# Searching among films with (110) faces for a chosen electron affinity

Which of 12 films with (110) faces comes to an electron affinity of 2.7 eV, within 0.1 eV, is found by calculating the candidates one after another with PBE+D4 in CP2K 2026.2. Before these calculations, each structure was relaxed with another method, PBE. For each of the candidates, the band gap is known from previous calculations:

| candidate | crystal structure | film | band gap (eV) |
|---|---|---|---|
| CuInS2(110) | I-42d | 3.9 Å | 1.350 |
| AlN(110) | rock salt | 12.9 Å | 1.205 |
| InN(110) | zinc blende | 8.9 Å | 0.433 |
| NaC(110) | I4_1/acd | 9.6 Å | 3.424 |
| InAs(110) | zinc blende | 10.9 Å | 0.592 |
| BaO(110) | rock salt | 6.0 Å | 0.871 |
| ZnHgO2(110) | Cmmm | 6.1 Å | 0.185 |
| AlHO2(110) | Pnma | 6.9 Å | 3.138 |
| BaSrCl2F2(110) | Imma | 6.5 Å | 5.039 |
| AlAs(110) | zinc blende | 16.2 Å | 1.038 |
| ZnO(110) | zinc blende | 8.2 Å | 1.252 |
| InCuSe2(110) | I-42d | 4.2 Å | 1.189 |

Among films with (110) faces, a larger band gap has mostly gone together with a smaller electron affinity in earlier results, and the search makes use of this.

1. The first candidate is InAs(110), whose electron affinity comes out at 4.3 eV.
2. The last result lies above the target, which calls for a larger band gap. The candidate AlHO2(110), at 3.138 eV, yields 2.8 eV.

This result is within the tolerance, and so this crystal is the answer to the search.